The question for La2TeS2 (I4/mmm) is at which pressure its band gap reaches 1.062 eV, within 0.020 eV. We are answering it with PBE calculations in FLEUR MaX-R8.1. All geometries come from an earlier relaxation with PBEsol. Runs are only possible at 0, 2, 4 and 6 GPa.

At 6 GPa, the starting point, the result is 0.856 eV. A value that is too low from the very end of the range narrows things down to one side. Our next run therefore used 2 GPa, and it returned 1.063 eV.

This is close enough to the target of 1.062 eV, and we stop after two runs. If we interpolate between the runs, a value of exactly 1.062 eV corresponds to about 2.02 GPa.